Which of 11 films that contain palladium has a work function of 4.937 eV, within 0.070 eV? The work function is calculated with PBEsol in SIESTA, one candidate at a time.

The table below lists the mean nearest-neighbour distance of each candidate, taken from earlier calculations.

| candidate | crystal structure | film | mean nearest-neighbour distance (Å) |
|---|---|---|---|
| La2Au3Pd(110) | – | 8 Å, Pd at the surface | 2.764 |
| Pd2Pt(001) | I4/mmm | 17.8 Å | 2.732 |
| MgPd(110) | CsCl type | 11.3 Å | 2.687 |
| Zr2Pd(100) | I4/mmm | 8.3 Å | 2.797 |
| LiCuPd2(110) | Heusler | 8.5 Å | 2.527 |
| In5Pd2(001) | – | 13 Å, Pd at the surface | 2.729 |
| CoPdSn2(10-10) | P-3m1 | 10.2 Å | 2.564 |
| PdPtSi(100) | I-4m2 | 6.0 Å | 2.406 |
| Ni2Pd3(111) | – | 11 Å, Ni at the surface | 2.567 |
| La3Ga4Pd2(10-11) | – | 9 Å, Pd at the surface | 2.685 |
| NiPdBi2(11-20) | P-3m1 | 8.5 Å | 2.654 |

Within films that contain palladium, the work function has mostly been smaller where the mean nearest-neighbour distance is larger, according to earlier results. This rule, limited to films that contain palladium, steers the choice of candidates. First calculated is NiPdBi2(11-20), and the result is 4.279 eV. That is too low, so the next candidate has a smaller mean nearest-neighbour distance: LiCuPd2(110), with 2.527 Å. It gives 4.364 eV. The value is too low. A smaller mean nearest-neighbour distance should help, so PdPtSi(100) (2.406 Å) is next. Its result is 4.922 eV. With this result the search is complete, and this is the crystal that was looked for.